## Matching a desired density within crystals that contain palladium

Calculations with MACE-MPA-0 in MACE were performed for one candidate at a time, in order to identify among 12 crystals that contain palladium one whose density is 12.16 g/cm³, within 0.20 g/cm³.

The mean atomic mass of each candidate is already known and is listed below.

\begin{tabular}{lrr}
\hline
candidate & structure & mean atomic mass (u) \\
\hline
MnNi6Pd & P4/mmm & 64.2 \\
Co2PdIrSi4 & Pm & 66.1 \\
PdPt & P4/mmm & 150.8 \\
CoPd5C2 & C2 & 76.9 \\
Co2Ag5Pd2Sn3 & P3m1 & 102.2 \\
Pd3RuSi3Ge & R3 & 72.2 \\
NiPd3Pt2Ge3 & Pm & 109.6 \\
MgPd & CsCl type & 65.4 \\
PdRh & P4/mmm & 104.7 \\
Au3Pd5Sn8 & Pm & 129.5 \\
Fe5Pd & P-3m1 & 64.3 \\
PdGeAs & half-Heusler & 84.7 \\
\hline
\end{tabular}

In the search, use was made of the tendency, seen in earlier results for crystals that contain palladium, of a higher mean atomic mass to go mostly with a higher density.

The calculation for PdPt, taken first, gave 16.22 g/cm³. As the value exceeded the target, PdRh, whose mean atomic mass is lower at 104.7 u, was calculated next and gave 11.79 g/cm³. A straight line through the last two results places the target at a mean atomic mass of about 108.6 u. Of the remaining candidates, NiPd3Pt2Ge3 comes nearest (109.6 u), and it gave 12.11 g/cm³. The search was accordingly concluded, this crystal being the one that was looked for.